**How to set the biaxial strain in the (0001) plane so that GaAlN2 (R3m) reaches a chosen elastic constant C33**

To find the biaxial strain in the (0001) plane that brings the elastic constant C33 of GaAlN2 (R3m) to 396 GPa (within 3 GPa), I ran a series of PBEsol calculations with Quantum ESPRESSO. The choice is limited to -1.6, -0.8, 0, +0.8 and +1.6 %, so any answer has to be one of those.

At -0.8 % the result is 428 GPa.
Too high, but a single run doesn't show the trend. A second run at -1.6 % gives 444 GPa.
From the last two results, a straight line hits the target at roughly +0.80 %. The nearest setting, +0.8 %, gives 398 GPa.
That meets the target within the tolerance, and the search ends here.